### Effective electron mass screening across crystals of four elements

This section searches 12 crystals of four elements for one with an effective electron mass of 1.08 mₑ to within 0.04 mₑ, calculating the effective electron mass of each candidate in turn with PBEsol in VASP.

Earlier calculations give the following values of the band gap for the candidates.

| candidate | structure | band gap (eV) |
|---|---|---|
| RbKHgO2 | Cmcm | 2.14 |
| Cs4SnPb3I12 | Im-3m | 0.88 |
| ZrHfSn2Se8 | C2 | 0.84 |
| KLiHgTe2 | I-4m2 | 0.52 |
| CaLi2Ta2O7 | I4/mmm | 2.08 |
| YAl3P2N2 | Cm | 0.70 |
| Mg6P3Br2Cl | R32 | 0.88 |
| Cs4ZrGeCl12 | R-3m | 2.59 |
| MgCd5SeS5 | Cm | 1.20 |
| MgZnCd4S6 | P3m1 | 1.34 |
| Li2TaVO6 | R-3 | 1.41 |
| La2TaSbO8 | Cm | 3.12 |

Trend for crystals of four elements from earlier results: larger band gap, mostly larger effective electron mass. The search follows this trend.

Run 1: Cs4SnPb3I12, effective electron mass 0.13 mₑ.

The result is too low. Cs4ZrGeCl12, with a larger band gap of 2.59 eV, follows and gives 1.08 mₑ.

This crystal satisfies the tolerance for the target value 1.08 mₑ, which ends the search after two runs.